Effect of biaxial strain in the (0001) plane on the density of AlB2PN2 (P3m1)

The biaxial strain in the (0001) plane at which AlB2PN2 (P3m1) attains a density of 3.28 g/cm³, within 0.01 g/cm³, is sought through calculations with LDA in Quantum ESPRESSO. Results are available solely for -1.5, -0.75, 0, +0.75 and +1.5 %.

Run one, at 0 %, gives 3.20 g/cm³. It is known that stretching a crystal usually lowers its density. As the value obtained so far is too low, −0.75 % is chosen next and yields 3.24 g/cm³. By a straight line through the two latest runs, the target lies at about −1.50 %, so −1.5 % is next, giving 3.27 g/cm³. As this lies within the tolerance, no further runs are needed. The search took three runs.

The table below gives every run in sequence.

```
strain (%)  density (g/cm³)
0                      3.20
−0.75                  3.24
−1.5                   3.27
```